### The biaxial strain in the plane normal to [001] at which NaBr (rock salt) reaches a chosen pressure

For NaBr (rock salt), the aim was to find the biaxial strain in the plane normal to [001] at which the pressure reaches -0.7 GPa, to within 0.1 GPa. The calculations were made with PBE in the unnamed plane-wave code. Runs are possible only at the following settings: -4.38, +0.61, +2.76 and +4.73 %.

The starting point was -4.38 %, where the result was 1.7 GPa. With the result too high, I relied on the fact that stretching a crystal lowers the pressure in it. That points towards +0.61 %, which gave -0.2 GPa.

On a straight line through the two latest runs, the target falls at about +1.9 %. The run at +2.76 %, the closest available, gave -0.7 GPa. With this result the target is met within the tolerance, after three runs.